We are looking for a crystal among 14 crystals of space group R-3m whose linear thermal expansion coefficient at 300 K is 16.03 ×10⁻⁶/K, to within 0.60 ×10⁻⁶/K. Each candidate is calculated with PBEsol in VASP, one after the other.

Earlier calculations already give the bulk modulus for every candidate. These values are collected here.

```
candidate  bulk modulus (GPa)
CdSnSe2                  62.9
MgHf2B6                 225.7
AlAg                    103.8
Sr2BrN                   50.4
YTlS2                    51.6
MgCN2                   103.7
LiRhO2                  131.9
Nb2MoB6                 304.6
CdPb3S4                  65.6
ScTi2B6                 241.6
Ti2MoB6                 288.0
Ba2AsCl                  28.3
LuTlS2                   53.6
ZnGeN2                  215.5
```

For crystals of space group R-3m, previous results suggest that the bulk modulus and the linear thermal expansion coefficient at 300 K tend to move in opposite directions: a higher bulk modulus mostly means a smaller linear thermal expansion coefficient at 300 K. The search makes use of this.

For the first candidate, LuTlS2, the result is 16.89 ×10⁻⁶/K. The result is above the target, which points to a crystal with a higher bulk modulus. Next is CdPb3S4 (65.6 GPa), giving 18.42 ×10⁻⁶/K. For CdPb3S4 the value went the wrong way, which shows that the bulk modulus alone does not decide the outcome. Since the value is too high, we picked AlAg, which has a higher bulk modulus of 103.8 GPa. The result is 17.66 ×10⁻⁶/K. From a linear estimate through the last two points, the target corresponds to a bulk modulus near 185.7 GPa. The closest candidate left is ZnGeN2, at 215.5 GPa, which yields 12.50 ×10⁻⁶/K. A linear estimate from the two most recent results gives a bulk modulus of about 139.1 GPa. The nearest remaining crystal is LiRhO2, with 131.9 GPa, and it gives 15.70 ×10⁻⁶/K. That matches the target of 16.03 ×10⁻⁶/K within the tolerance, and the search ends after five runs.